For TaNbN (Cm), we look for the strain along [100] under uniaxial stress that gives a volume per atom of 13.56 Å³ (within 0.01 Å³). Calculations with PBE in VASP 6.6.1 will tell us. The available settings are -0.8, 0, +0.8 and +1.6 %. No values in between can be computed here.

First try: 0 %. This gives 13.51 Å³.

We are too low at the moment. Recall that stretching a crystal usually gives it more volume. This points us to +0.8 %, which gives 13.56 Å³.

That is within the tolerance, so the search ends.